**Candidates for a given band gap among crystals of two elements**

It is to be found which of 11 crystals of two elements reaches a band gap of 2.61 eV to within 0.10 eV. For this, HSE06+D3(BJ) calculations in VASP are run on one candidate at a time. Before the values were calculated, the structures were relaxed with r2SCAN+D3(BJ). The mean atomic mass of each candidate is already known and is listed below.

```
candidate  structure  mean atomic mass (u)
TaS2            R-3m                 81.69
Bi3Se4          R-3m                134.69
BTe            P-3m1                 69.20
MoS2        P6_3/mmc                 53.36
MoSe2       P6_3/mmc                 84.63
InS         P6_3/mmc                 73.44
BS              R-3m                 21.44
SeO2            Aea2                 36.99
AsP5              Cm                 38.30
TiSe2           Pa-3                 68.60
GeS2          P3_121                 45.58
```

For crystals of two elements, it is known from earlier results that a higher mean atomic mass mostly goes with a smaller band gap. Candidates are chosen with this in mind.

A first calculation was made for BS, giving 2.91 eV.

Since the result was too high, SeO2 was chosen next for its higher mean atomic mass of 36.99 u. A value of 2.54 eV was obtained.

This crystal is therefore taken to be the one sought, and the search is concluded after two runs.